Finding the wanted formation energy among crystals of space group P4/mmm that contain bismuth

Which of 12 crystals of space group P4/mmm that contain bismuth has a formation energy of -0.36 eV/atom, to within 0.09 eV/atom? I answer it with MACE-MPA-0 in MACE, one candidate after another.

Here is the volume per atom for each candidate, as known from earlier calculations.

```
candidate   volume per atom (Å³)
ZrZn4Bi2P2                 23.31
LuBi2BrO4                  17.33
GdBi2BrO4                  18.10
KZr2BiO6                   14.62
GaAuBi2                    25.16
Zn4Bi2S                    25.47
NbPb2BiO6                  15.67
LiCo4Bi2P                  19.48
SrCa2BiP                   32.29
NaBi                       29.38
RbRu2BiO6                  12.79
TiAlBi2O6                  11.76
```

Earlier results for crystals of space group P4/mmm that contain bismuth show that those with a larger volume per atom mostly have a higher formation energy, and I use that to guide the choice.

I start with LuBi2BrO4, which gives -2.18 eV/atom. The result falls short, so a crystal with a larger volume per atom comes next. For NaBi (29.38 Å³) I get -0.32 eV/atom. This lies within the tolerance, so the search ends with this crystal after two runs.